Which of 15 crystals of space group Cm reaches a band gap of 1.0 eV, within 0.1 eV? To answer this, the band gap is calculated with PBE in Quantum ESPRESSO, one candidate after another. The table below gives the formation energy of the candidates, taken from earlier calculations.

```
candidate      formation energy (eV/atom)
BaSrIn2O5                          −2.068
Al8Sb3As5                          −0.339
Al2Ga2InP5                         −0.464
MgZn2Cd2CoO6                       −1.315
AlGaIn3N5                          −0.265
Ni5Pd3Si8                          −0.466
Al2SiGeO7                          −2.504
MnHgS2                             −0.369
GaSb2AsP2                           0.050
In8Sb3As5                          −0.176
BiSb3Te4Se2                        −0.193
BaSrAlGa7                          −0.415
Ti2Tl2AsPSe10                      −0.538
Zn3Ga2GeO8                         −1.532
Ba2SrTi4PbO12                      −2.913
```

Previous results for crystals of space group Cm suggest an opposing trend: where the formation energy is higher, the band gap is mostly smaller, and the search draws on this.

1. The search opens with MnHgS2, for which the band gap comes to 0.5 eV.
2. With the value too low, the next choice is Ni5Pd3Si8, which has a lower formation energy of −0.466 eV/atom and gives 0.0 eV.
3. The outcome for Ni5Pd3Si8 goes against the rule of thumb, since it lies further from the target, and so the formation energy cannot be all that matters. The search carries on. With the value too low, the next choice is MgZn2Cd2CoO6, which has a lower formation energy of −1.315 eV/atom and gives 0.0 eV.
4. This falls short of the target, and the search therefore turns to a crystal with a lower formation energy, namely BaSrIn2O5 (−2.068 eV/atom). Its result is 1.0 eV.

This crystal thus meets the target of 1.0 eV, which concludes the search.